This search aimed to find the strain along [001] under uniaxial stress that brings the volume per atom of GaIn5As5N (Cm) to 24.77 Å³, within 0.01 Å³. All runs used PBEsol in VASP. Only the settings -1.5, -0.75, 0, +0.75 and +1.5 % were available for the runs.

Starting at 0 %, we obtained 24.71 Å³.

Because stretching a crystal usually gives it more volume and the last result was too low, the next setting followed directly: +0.75 %. Its run gave 24.77 Å³. This was close enough to 24.77 Å³, which ended the search after two runs.